Finding the biaxial strain in the (001) plane that gives Ta2VC3 (Immm) a target density

At which biaxial strain in the (001) plane does the density of Ta2VC3 (Immm) reach 11.45 g/cm³, within 0.04 g/cm³? We answer this with PBE calculations in GPAW 26.7.0. Keep in mind that runs are possible only at -2.4, -1.2, 0, +1.2 and +2.4 %.

The first run, at 0 %, gives 11.71 g/cm³. The value so far is too high. Since stretching a crystal usually lowers its density, the next run uses +2.4 %, which gives 11.33 g/cm³. Fitting a straight line through the last two results gives about +1.6 %. The next run is at +1.2 %, as close as we can get, and it gives 11.52 g/cm³. Neither +1.2 % nor +2.4 % comes within the tolerance, although the target of 11.45 g/cm³ lies between their results. The closest is +1.2 %, with 11.52 g/cm³. A straight line between the two results reaches 11.45 g/cm³ at about +1.6 %.

The table below lists every run described above, in the order in which it was made.

| strain (%) | density (g/cm³) |
|---|---|
| 0 | 11.71 |
| 2.4 | 11.33 |
| 1.2 | 11.52 |